Setting the pressure of SnTe (CsCl type) by way of the volume per atom

The aim is to find the volume per atom at which SnTe (CsCl type) has a pressure of -1.0 GPa, to within 0.3 GPa. The runs use r2SCAN in the unnamed code. Only a fixed set of settings can be run here: 28.892, 29.473, 29.767 and 33.753 Å³.

The search begins at 28.892 Å³, with a result of 0.6 GPa.
The value so far is too high. Since a smaller volume means a higher pressure, the next setting to try is 29.473 Å³. It gives 0.2 GPa.
Going by a straight line through the last two results, the target should be near 31.22 Å³. At 29.767 Å³, the nearest setting, we get -1.2 GPa.
That is within the tolerance, so the search stops here.